Goal: a Fermi velocity of 2.96 ×10⁵ m/s for Co3Ag (Pmmm), within 0.02 ×10⁵ m/s, by tuning the biaxial strain in the (001) plane. Calculations: PBE in GPAW. Geometries: relaxed earlier with PBEsol, then kept fixed for these calculations. For this, I am restricted to runs at -3, -1.5, 0, +1.5 and +3 %.

First setting tried: 0 %. Result: 2.78 ×10⁵ m/s. Below target. One run is not enough to choose a direction, so next is -1.5 %, giving 2.69 ×10⁵ m/s. By a straight line through the last two results, the target lies at about +3.0 %. I ran the nearest setting, +3 %, and got 2.95 ×10⁵ m/s. That matches 2.96 ×10⁵ m/s within tolerance. Done.